Question: at which pressure does the lattice parameter a of Ta2NbRu4W (P4mm) reach 2.9302 Å, within 0.0020 Å? Calculations with PET-MAD-S 1.6 in UPET 0.3.1 are used to answer it. The settings at which a run can be performed are 0, 2, 4 and 8 GPa, and no intermediate values are available.

At 0 GPa, the first calculation yields 2.9654 Å. 2 GPa is chosen next because the value so far is too high and pressure usually shortens the lattice parameters. It gives 2.9562 Å.

A straight line through the two latest results gives about 7.7 GPa. The nearest setting that can be used is 8 GPa. It gives 2.9303 Å. The result matches 2.9302 Å within the tolerance. The search ends here.